This brief looks for the biaxial strain in the (001) plane at which SnO (P4/nmm) has a maximum zone-centre phonon frequency without LO shift of 448 cm⁻¹, to within 3 cm⁻¹. The calculations use PBE+D3(BJ) and are run with the unnamed plane-wave code. For reference, the available settings are 0, +1.2, +2.4 and +3.6 %, and no others.

A first run is made at +3.6 %. The result is 388 cm⁻¹.

Since the first run already used the outermost setting and fell short, only one side of the range is left to try. With +2.4 %, the value comes out at 409 cm⁻¹.

A linear estimate from the last two runs puts the target near +0.2 %. The closest setting that can be used is 0 %, and it gives 450 cm⁻¹.

With this, the target of 448 cm⁻¹ is reached within the tolerance, and no further runs are needed.